The aim is to find, among 13 crystals of three elements, a crystal whose Young's modulus is 103 GPa to within 8 GPa. The Young's modulus was computed with LDA in CP2K, one candidate at a time.

The following table lists the volume per atom of each candidate, taken from earlier calculations.

```
candidate,volume per atom (Å³)
Ti3CdC (Pm-3m),14.36
Al2HgTe4 (P-42m),30.99
In2BiAs (I-42d),31.77
Ca3ZnO4 (R-3m),12.14
Ca3AsCl3 (Pm-3m),25.48
In2TeSe (P6_3mc),31.41
TiSiO4 (F-43m),20.09
InBP2 (R3m),17.55
Pb7TeSe6 (C2/m),27.74
AlInS3 (R32),19.08
AlIn2Bi3 (P3m1),34.62
GeSn2C (P3m1),20.76
B2SbAs (P-4m2),15.29
```

For crystals of three elements, earlier results indicate that the Young's modulus is mostly lower where the volume per atom is larger. The choice of candidates follows this trend. The first candidate is B2SbAs, whose Young's modulus comes out as 253 GPa. Too high a value calls for a larger volume per atom. The next candidate is Al2HgTe4, at 30.99 Å³, and it gives 47 GPa. The linear estimate based on the last two results is a volume per atom of about 26.72 Å³. We therefore calculated Pb7TeSe6, whose volume per atom of 27.74 Å³ is the closest among those left, and obtained 84 GPa. A linear estimate from the last two results places the target near a volume per atom of 26.07 Å³. The closest remaining candidate is Ca3AsCl3, at 25.48 Å³, which gives 73 GPa. For Ca3AsCl3, the value moved away from the target instead of toward it. Clearly the volume per atom is not the only factor, but the search goes on. Since the result is too low, we moved to a smaller volume per atom and calculated GeSn2C (20.76 Å³), obtaining 108 GPa. This crystal therefore meets the requirement, and no further candidates need to be calculated.